The question was which of 10 crystals that contain magnesium had a minimum direct gap of 1.59 eV, within 0.06 eV. It was answered by PBEsol calculations in VASP 6.6.1, one candidate after another.

The volume per atom of each candidate was known from earlier calculations and is listed below.

| candidate | structure | volume per atom (Å³) |
|---|---|---|
| Mg3P2 | P-3m1 | 19.2 |
| Ca2MgSe3 | Cc | 31.4 |
| CaMg2As2 | P-3m1 | 22.9 |
| MgZn2CdS4 | R3m | 21.4 |
| Mg2GaAuS4 | I-42m | 21.5 |
| Mg2Zn2Te3Se | Pm | 29.0 |
| MgTiBi2O6 | R-3 | 12.2 |
| MgVBiO5 | P2_1/c | 13.9 |
| Mg3Zn2GeO6 | P1 | 11.9 |
| MgCO3 | R-3c | 9.3 |

Candidates were chosen using a trend seen in earlier results for crystals that contain magnesium, where a larger volume per atom mostly came with a smaller minimum direct gap. The search started from MgVBiO5, which gave 3.05 eV. To bring the value down, a larger volume per atom was needed. Mg2GaAuS4, with a volume per atom of 21.5 Å³, came next and gave 1.49 eV. A linear estimate from the last two results placed the target near a volume per atom of 21.0 Å³. The closest remaining candidate was MgZn2CdS4, at 21.4 Å³, which gave 1.59 eV. This was the crystal that had been looked for, and the search ended after three runs.